The target was an electron affinity of 1.63 eV, within 0.20 eV. The candidates were 16 films with (001) faces. I calculated one at a time, with PBE in VASP.

Here is the mean nearest-neighbour distance of each candidate from earlier calculations.

| candidate | crystal structure | film | mean nearest-neighbour distance (Å) |
|---|---|---|---|
| ZnSnO3(001) | C2/m | 23.0 Å | 2.00 |
| KNaSe(001) | Pnma | 8.8 Å | 2.97 |
| SiO2(001) | – | 9 Å, O at the surface | 1.60 |
| PbS(001) | rock salt | 11.8 Å | 2.75 |
| ZnWO4(001) | P2/c | 7.5 Å | 1.85 |
| ZrSiO4(001) | I4_1/a | 8.0 Å | 1.74 |
| RbF(001) | rock salt | 14.4 Å | 2.84 |
| Nb3N5(001) | Cmcm | 10.3 Å | 1.95 |
| AlGaO3(001) | C2/m | 16.8 Å | 1.85 |
| PbSe(001) | rock salt | 9.3 Å | 3.01 |
| SrO(001) | rock salt | 15.6 Å | 2.55 |
| Mg3Si3Se2O7(001) | – | 7 Å, Se at the surface | 1.89 |
| YScAlN3(001) | – | 13 Å, Y at the surface | 2.10 |
| TiO2(001) | P2_1/c | 7.5 Å | 1.84 |
| SnS2(001) | Fd-3m | 5.3 Å | 2.50 |
| CaWO4(001) | I4_1/a | 5.8 Å | 1.89 |

The choice follows a trend seen for films with (001) faces: where the mean nearest-neighbour distance is larger, the electron affinity is mostly smaller.

The first run was for ZrSiO4(001). It gave an electron affinity of 3.36 eV.

Too high. Next was YScAlN3(001), with a larger mean nearest-neighbour distance of 2.10 Å. The result was 1.71 eV.

This one fits, so I stopped here.